# NbWMo2S8 (Pmm2): locating a target density as a function of pressure

The pressure at which the density of NbWMo2S8 (Pmm2) reaches 5.716 g/cm³, within 0.020 g/cm³, is determined from PBE+D3(BJ) calculations performed with GPAW. Calculations were restricted to 0, 1.5, 3 and 6 GPa.

A value of 6.205 g/cm³ results from the initial calculation at 6 GPa.

3 GPa was tried next, because the value so far was too high and pressure raises the density. It gave 5.992 g/cm³.

From a straight line through the two most recent results, the target is expected at about -0.9 GPa. At 0 GPa, the nearest available setting, 5.723 g/cm³ is obtained.

The target of 5.716 g/cm³ is thus met within the tolerance, and no further runs were required.

The runs are summarized below in chronological order.

| pressure (GPa) | density (g/cm³) |
|---|---|
| 6 | 6.205 |
| 3 | 5.992 |
| 0 | 5.723 |